Screening films with (010) faces for a target ionisation energy

The goal was to identify which of 15 films with (010) faces has an ionisation energy of 6.2 eV to within 0.1 eV. For this purpose, the ionisation energy was calculated with PBE+D3(BJ) in VASP, one candidate after another. The structures entering the calculations were taken from an earlier relaxation with PBEsol. For each candidate, the band gap obtained in earlier calculations is given in the table below.

| candidate | crystal structure | film | band gap (eV) |
|---|---|---|---|
| BaGa2As2(010) | P2_1/c | 19.7 Å | 0.90 |
| CdBiBrO2(010) | P2_1/m | 4.2 Å | 3.06 |
| SnSiO4(010) | Cmmm | 12.9 Å | 1.54 |
| Ba2Sn(010) | Pnma | 11.1 Å | 0.21 |
| AlGaInAs3(010) | Imm2 | 8.2 Å | 1.00 |
| SiGeO4(010) | Cmmm | 6.1 Å | 2.42 |
| Si2N2O(010) | Cmc2_1 | 11.0 Å | 3.15 |
| Sn3PbO8(010) | Cmmm | 10.3 Å | 0.33 |
| Mg4CdO5(010) | Immm | 8.7 Å | 2.21 |
| Na3Ag2Cl5(010) | Immm | 11.0 Å | 2.16 |
| Al2SiGeO7(010) | Cm | 11.8 Å | 2.94 |
| AlGa2SbAs2(010) | Imm2 | 8.3 Å | 0.75 |
| LiC(010) | Immm | 21.7 Å | 2.62 |
| InTe(010) | C2/m | 8.9 Å | 0.55 |
| Ga3InP4(010) | Cm | 9.8 Å | 1.00 |

For films with (010) faces, a larger band gap has mostly been found alongside a higher ionisation energy in earlier results, which informed the order in which candidates were examined.

We began with AlGa2SbAs2(010), for which the calculation yields 4.8 eV. The value falls short of the target, and we therefore selected Na3Ag2Cl5(010), whose band gap of 2.16 eV is larger. Its calculation gives 5.1 eV. As the value lies below the target, the search continued with Al2SiGeO7(010), which has a larger band gap of 2.94 eV and gives 7.1 eV. A straight line through the last two results puts the target at a band gap of about 2.59 eV. Of the candidates left, LiC(010) comes nearest, with 2.62 eV. It gives 6.2 eV. This candidate is accordingly the crystal in question, which brought the search to an end.